Calculations with B3LYP in VASP were used to locate the pressure at which the minimum direct gap of BaTiO3 (R3m) came to 4.4 eV, within 0.1 eV. Prior to these calculations, the structures were relaxed with PBE. Only the settings 0, 5, 10 and 15 GPa were available for the calculations.

A first calculation was performed at 0 GPa and yielded 4.8 eV. With the first result too high at an end of the available range, all remaining candidates lay on a single side. 5 GPa was tried next and gave 4.4 eV. The target of 4.4 eV was thus met within the tolerance, and no further runs were made.